Here the goal is a uniaxial stress of 0.59 GPa for Ga3InTe4 (P3m1), within 0.10 GPa, and the setting to vary is strain along [1-100] under uniaxial stress. All runs use PBE+D3(BJ) in VASP. Settings other than -2, -1, +1 and +2 % could not be run, so only those values are covered.

I began at -2 % and got -1.19 GPa. So far the result is too low, and more stretching needs more tensile stress. That points to -1 %, and running it gave -0.60 GPa. Based on a straight line through the previous two runs, about +1.0 % should do it. Running at +1 %, the nearest option, gives 0.58 GPa. With that, the target is met within tolerance and no further runs are needed.